The minimum direct gap of crystals that contain lead and the search for a set value

Which of 11 crystals that contain lead has a minimum direct gap of 0.304 eV, within 0.070 eV? We calculate the minimum direct gap with LDA in CP2K, one candidate at a time.

Known in advance: the mean atomic mass of each candidate. Here it is:

\begin{tabular}{lrr}
\hline
candidate & structure & mean atomic mass (u) \\
\hline
ZnPbTeSe & R3m & 119.79 \\
Zr2Pb3S7 & I4/mmm & 85.71 \\
ZnPbSe2 & P3m1 & 107.63 \\
Pb2TeSe & R-3m & 155.24 \\
SnPb3Te4 & P4/mmm & 156.34 \\
Al2SnPbO6 & I-42m & 47.59 \\
SnPbBi2O6 & R-3 & 83.99 \\
SiPbC2 & P3m1 & 64.83 \\
SnPb4Te4Se & R3m & 153.69 \\
ZrTiPb2O6 & I4mm & 64.95 \\
ZnPbI4 & R-3m & 130.03 \\
\hline
\end{tabular}

In crystals that contain lead, mean atomic mass and minimum direct gap mostly move in opposite directions: a higher mean atomic mass goes with a smaller minimum direct gap. Earlier results show this, and we use it here.

The first candidate is SnPb3Te4. Its minimum direct gap comes out at 0.193 eV. Too low. We move to a lower mean atomic mass and pick SnPb4Te4Se, whose mean atomic mass is 153.69 u. This gives 0.310 eV. The result is within the tolerance of the target. We have found the crystal.